I want to find, among 9 crystals that contain thallium, one with a Young's modulus of 25.80 GPa, within 5.00 GPa. I compute the candidates one after another with PET-OMAD-S in UPET.

From earlier calculations I already have the mean nearest-neighbour distance for every candidate:

| candidate | structure | mean nearest-neighbour distance (Å) |
|---|---|---|
| NaTlSb2S4 | C2/m | 2.69 |
| Tl2BiSbS4 | C2/m | 2.86 |
| Ga2Tl2Te3Se | Cmcm | 2.75 |
| LuTl3 | Cu3Au type | 3.30 |
| Tl2Bi2Te3Se | Cm | 3.09 |
| TlBiS2 | R-3m | 2.90 |
| Y3TlC | Pm-3m | 2.63 |
| HfTlIrRu | F-43m | 2.79 |
| Tl2IBr | P4/mmm | 3.37 |

I guide the choice by a trend seen in earlier results for crystals that contain thallium: those with a larger mean nearest-neighbour distance mostly have a lower Young's modulus.

For the first candidate, TlBiS2, the result is 55.84 GPa.

The value is above the target. I move to Tl2Bi2Te3Se, whose mean nearest-neighbour distance is larger (3.09 Å), and obtain 41.05 GPa.

A straight line through the last two results puts the target at a mean nearest-neighbour distance of about 3.29 Å. Among the remaining candidates, LuTl3 comes nearest (3.30 Å). It gives 26.12 GPa.

This crystal is the one I was looking for, so the search ends here.